Controlling the band gap of MgZn3O4 (Pm) through the share of Zn replaced by Cd

To determine the share of Zn replaced by Cd at which MgZn3O4 (Pm) attains a band gap of 0.494 eV, within 0.040 eV, a series of PBEsol calculations was carried out in VASP 6.6.1. Calculations are available only at 0, 16.7, 50 and 83.3 %, so the search is confined to these settings.

The search begins at 0 %, where the value is 1.059 eV. With the first run placed at one end of the range of settings and its result too high, the remaining candidates all lay on one side, and the following run, at 16.7 %, gave 0.863 eV. According to a linear estimate from the last two runs, the target lies near 48 %. At 50 %, the nearest setting available, the calculation yields 0.497 eV. This is close enough to the target of 0.494 eV, and the search ended after three runs.